Tuning the strain normal to the plane of Ga2PN (P4/mmm) by biaxial strain in the (001) plane

Target: a strain normal to the plane of -1.253 % for Ga2PN (P4/mmm), within 0.100 %. Calculations with PET-OMAD-S in UPET search over biaxial strain in the (001) plane. Runs can be made at -2.4, -1.2, +1.2 and +2.4 % and at no other settings.

The search starts at -1.2 % and gets 0.740 %.

The current value is too high. As a crystal that is stretched in a plane usually gets thinner across it, the search steps to +1.2 % and obtains -0.666 %.

A straight line through the last two runs reaches the target at about +2.2 %. The nearest available setting, +2.4 %, gives -1.280 %.

That is close enough to -1.253 %, within tolerance, so no further run is made.